# TiO2 (I4_1/amd): setting the minimum optical phonon frequency by adjusting the strain along [110] under uniaxial stress

To find the strain along [110] under uniaxial stress at which TiO2 (I4_1/amd) has a minimum optical phonon frequency of 115 cm⁻¹ (within 1 cm⁻¹), I did a series of PBE runs with VASP 6.6.1. Bear in mind that the only settings available for runs are -0.5, 0, +0.5 and +1 %.

At −0.5 %, the starting point, the result was 121 cm⁻¹.
The first run used a setting at one end of the range, and its result was too high. That leaves only the settings on one side, so I tried +0.5 % next, which gave 115 cm⁻¹.
That falls within the tolerance, so no further runs were needed.